Tuning the Fermi velocity of NbV (Cmmm) by biaxial strain in the (010) plane

The Fermi velocity of NbV (Cmmm) should reach 4.308 ×10⁵ m/s within 0.030 ×10⁵ m/s. The biaxial strain in the (010) plane is varied to find the point. Method: PBEsol, program: Quantum ESPRESSO 7.5. Calculations can be done for -2.4, -1.2, 0, +1.2 and +2.4 % and for no other settings.

The first run is at +1.2 %. It gives 3.997 ×10⁵ m/s. The value lies below the target. A second run at +2.4 % should show the direction. It gives 3.902 ×10⁵ m/s. The last two points on a straight line give about -2.7 % for the target. The run goes to -2.4 %, the nearest option, and gives 4.450 ×10⁵ m/s. Drawing a straight line through the two latest runs points to about -1.2 %. So the next run is at -1.2 %, which gives 4.289 ×10⁵ m/s. This lies within the tolerance. The search ends.